**Which of the crystals that contain gallium has the wanted isotopically pure lattice thermal conductivity at 300 K**

We look for a crystal among 11 crystals that contain gallium whose isotopically pure lattice thermal conductivity at 300 K is 9.7 W/(m K), to within 1.0 W/(m K). Candidates are calculated one by one with r2SCAN in the unnamed plane-wave code. For each candidate, the transverse speed of sound from earlier calculations is as follows.

```
candidate           transverse speed of sound (km/s)
GaAlAs2 (P3m1)                                   3.2
GaAgTe2 (I-42d)                                  1.7
Ga2InSbAs2 (P3m1)                                2.5
Ga3InAs4 (P-43m)                                 2.8
GaAlN2 (Pmn2_1)                                  5.1
GaAs (zinc blende)                               3.0
Ga5InAs6 (P3m1)                                  2.8
GaInO3 (R32)                                     3.4
GaIn2SbAs2 (P3m1)                                2.3
GaAlAs2 (P-4m2)                                  3.2
GaAs (wurtzite)                                  3.0
```

Among crystals that contain gallium, a higher transverse speed of sound has mostly gone with a higher isotopically pure lattice thermal conductivity at 300 K in earlier results. We use this to pick the next candidate. First we calculate Ga5InAs6, which gives 21.2 W/(m K). The value is too high, which points to a lower transverse speed of sound. The next choice, Ga2InSbAs2 at 2.5 km/s, yields 10.9 W/(m K). A linear estimate from the last two results points to a transverse speed of sound of about 2.5 km/s. The closest candidate left is GaIn2SbAs2, at 2.3 km/s. It gives 9.9 W/(m K). This is the crystal we were looking for, and the search ends here.